Problem: among 16 crystals of two elements, find one with a Debye temperature within 6.00 K of 448.96 K. Method: Tersoff, in LAMMPS 22 Jul 2025, calculating one candidate after another. We start from known values. The volume per atom of each candidate has been calculated before, and the table shows the results.

| candidate | structure | volume per atom (Å³) |
|---|---|---|
| SiGe11 | Cm | 22.393 |
| Si13Ge | Cm | 20.206 |
| SiGe | zinc blende | 21.273 |
| SiGe | wurtzite | 21.272 |
| ZnO | zinc blende | 11.792 |
| Si5Ge7 | Cm | 21.491 |
| GaAs | wurtzite | 22.578 |
| Si11Ge | Cm | 20.234 |
| SiGe7 | P-43m | 22.278 |
| Si3Ge | P-4m2 | 20.641 |
| Si9Ge | Cm | 20.274 |
| Si7C | P-43m | 16.963 |
| Si7Ge | P-43m | 20.335 |
| SiGe9 | I-4m2 | 22.346 |
| Si9Ge5 | R3m | 20.908 |
| SiGe3 | P-4m2 | 21.935 |

Since earlier results for crystals of two elements show the Debye temperature mostly falling as the volume per atom rises, we choose candidates with this in mind. Our first choice is Si9Ge5, which gives 475.95 K. The result is above the target. The next candidate should have a larger volume per atom, so we take SiGe3 (21.935 Å³) and obtain 412.94 K. From a straight line through the last two results we estimate a volume per atom of 21.348 Å³. The nearest candidate left is SiGe (zinc blende), with 21.273 Å³, giving 453.00 K. This is the crystal we were looking for, so the search ends after three runs.